## The biaxial strain in the (11-20) plane at which GaAlP2 (R3m) reaches a chosen mean nearest-neighbour distance

The question was at which biaxial strain in the (11-20) plane the mean nearest-neighbour distance of GaAlP2 (R3m) comes to 2.329 Å, within 0.002 Å. I answered it by calculations with PBEsol in ABINIT 10.8.3. Runs are possible only at the following settings: -2.25, -1.5, -0.75 and 0 %.

The first run, at -0.75 %, gave 2.350 Å. It is known that stretching a crystal usually moves its atoms apart. As the value was too high, the next run used -1.5 %, and the result was 2.339 Å. Drawing a straight line through the last two results, one arrives at about -2.18 %. The closest setting available is -2.25 %, and it gave 2.328 Å. With this result the target is met within the tolerance, after three runs.